## Adjusting the share of Al replaced by B to set the maximum zone-centre vibration frequency of AlN (wurtzite)

The question was at which share of Al replaced by B the maximum zone-centre vibration frequency of AlN (wurtzite) would reach 701.68 cm⁻¹, within 20.00 cm⁻¹. Calculations with PET-OMAD-S in UPET 0.3.1 were used to answer it. Calculations could be performed at 0, 50, 75 and 100 %, and at these settings alone.

The first run, at 100 %, gave 1129.97 cm⁻¹. The first run used the extreme setting at one end of the available range, and its value was already too high. Only settings on one side of it could therefore bring the value down, and the next run used 75 %, which gave 1046.73 cm⁻¹. The change had been in the right direction but too small. A run further on, at 50 %, gave 990.69 cm⁻¹. The previous step had fallen short of the target while going in the right direction, so 0 % was taken next. It gave 713.54 cm⁻¹. With this value inside the tolerance, the search was complete after four runs.